Among 17 crystals that contain cobalt, I looked for one with a mean nearest-neighbour distance of 2.7251 Å within 0.0100 Å, calculating the mean nearest-neighbour distance with PBEsol in VASP for one candidate at a time. For all candidates the mean atomic mass is available beforehand. I list it in the following table.

| candidate | mean atomic mass (u) |
|---|---|
| CoCuAg2 (P2/m) | 84.55 |
| Al4Co15 (P4/mmm) | 52.21 |
| AlCoPt (P3m1) | 93.67 |
| FeCoNi2 (Pmm2) | 58.04 |
| V2Co (antifluorite) | 53.61 |
| Al3CoCu3 (Imm2) | 47.22 |
| Mn3GaCo3Pb (P4mm) | 77.32 |
| CoPtW6 (P4/mmm) | 169.63 |
| CoCuGe2 (Pnnm) | 66.93 |
| Ta3Co7W3 (R3m) | 115.92 |
| FeCoN2 (P-4m2) | 35.70 |
| InFeCo2 (Heusler) | 72.13 |
| Mn2CoNiSi2 (P-6m2) | 47.28 |
| MgCoAsCl (P3m1) | 48.40 |
| Co2PtRuSi8 (P4/mmm) | 53.22 |
| FeCo2Ni5 (Pm) | 58.40 |
| Co3Cu (Pmmm) | 60.09 |

Earlier results for crystals that contain cobalt show that those with a higher mean atomic mass mostly have a larger mean nearest-neighbour distance. I used this trend to guide the choice of candidates. I began with V2Co and found a mean nearest-neighbour distance of 2.3715 Å. The result lies below the target, which calls for a higher mean atomic mass. I took Ta3Co7W3, at 115.92 u, and its calculation gave 2.4790 Å. Since the result is below the target, the next candidate was CoPtW6, with a higher mean atomic mass of 169.63 u. This gave 2.7276 Å. This agrees with 2.7251 Å within the tolerance, so no further candidates needed to be examined.